### Searching crystals that contain zirconium for a target density

This search covers 12 crystals that contain zirconium. The goal is a density of 4.3 g/cm³ within 0.1 g/cm³, and we calculate candidates one at a time using PBE+D3(BJ) in the unnamed plane-wave code.

The mean atomic mass of each candidate is known beforehand and is shown below.

```
candidate          mean atomic mass (u)
ZrHf2Se4S2 (Cm)                    92.0
ZrSnSeS3 (P3m1)                    64.2
ZrTiTe4 (P2/m)                    108.2
ZrTi2SnTe8 (P2/m)                 110.5
ZrHf2VSe8 (P-3m1)                  94.2
ZrSeS (P-3m1)                      67.4
Zr3TiSe8 (Pmm2)                    79.4
ZrHf2Se6 (P-3m1)                  102.4
ZrS2 (fluorite)                    51.8
ZrHf2PtS8 (P-1)                    75.0
ZrTiTeSe3 (Pm)                     83.9
Zr3Te5S (P3m1)                    104.9
```

For crystals that contain zirconium, earlier calculations suggest that the mean atomic mass and the density tend to rise together: a higher mean atomic mass mostly means a higher density. That guides which candidate to try. The search begins with ZrTiTeSe3. Its density is 5.9 g/cm³. Being too high, this points towards a lower mean atomic mass. The candidate ZrS2, with a mean atomic mass of 51.8 u, gives 4.3 g/cm³. This is the crystal we were looking for, so the search stops here.